# Crystals of space group Pmm2 that contain tungsten: looking for a chosen transverse speed of sound

The aim is a crystal with a transverse speed of sound of 2.80 km/s, within 0.03 km/s, chosen from 11 crystals of space group Pmm2 that contain tungsten. Candidates are calculated one by one with PET-OMat-S in UPET 0.3.1. For each candidate the volume per atom is already available from earlier calculations. I list them here.

| candidate | volume per atom (Å³) |
|---|---|
| Ti3WSi4 | 14.886 |
| PtIrW2 | 15.348 |
| ZrWN2 | 11.206 |
| WMoN2 | 10.264 |
| TiWSiC | 13.332 |
| PtIrWMo | 15.239 |
| Hf3W5N8 | 10.690 |
| TiNi3Ru3W | 13.103 |
| TiWO5 | 13.593 |
| TaWSiC | 13.755 |
| AgIrW2 | 15.699 |

Earlier results for crystals of space group Pmm2 that contain tungsten show that those with a larger volume per atom mostly have a lower transverse speed of sound. I use this to guide my choice.

I start with PtIrWMo, whose transverse speed of sound comes out at 2.91 km/s. That is too high, so I turn to a crystal with a larger volume per atom: AgIrW2, at 15.699 Å³. It gives 2.41 km/s. Drawing a straight line through the two latest points, I expect the target at a volume per atom of about 15.340 Å³. I take PtIrW2, at 15.348 Å³, the nearest one left, and obtain 2.80 km/s. This is close enough to the target of 2.80 km/s, so I stop here with this crystal after three runs.